### Volume per atom of Al5Ga2InSb2As6 (Pm) as a function of strain along [010] under uniaxial stress

This search determines the strain along [010] under uniaxial stress that brings the volume per atom of Al5Ga2InSb2As6 (Pm) to 25.79 Å³ (tolerance 0.02 Å³). Each run is a MACE-MPA-0 calculation in MACE 0.3.16. Runs are available only at -2, -1, 0, +1 and +2 %.

Run 1 at -2 %: 25.36 Å³.
The result so far is too low. Since stretching a crystal usually gives it more volume, the next run uses 0 %, which gives 25.58 Å³.
A linear estimate from the last two runs puts the target near +1.9 %. The closest setting available is +2 %, and it yields 25.78 Å³.
The search is complete after three runs, since this value is within the tolerance.